Finding the number of layers that gives ZrHf2Se6 (P-31m) a chosen band gap

At which number of layers does the band gap of ZrHf2Se6 (P-31m) reach 0.85 eV, within 0.01 eV? Calculations with r2SCAN+D3(BJ)-ATM in the unnamed plane-wave code answer this. Calculations can be run only at the settings 1, 2, 3 and 4 layers, so the answer has to be taken from among these values.

The result of the first run, at 4 layers, is 0.80 eV.

The first run used a setting at one end of the available range, and its result was too low. Only settings on one side of it remain, so the next run uses 3 layers, which gives 0.82 eV.

That step was in the right direction but too small, and the next run is at 1 layer. It yields 0.93 eV.

Since the results at 1 layer and 3 layers are on opposite sides of the target, a run at 2 layers, which lies in between, follows. It gives 0.85 eV.

Since this falls within the tolerance, the search is complete after four runs.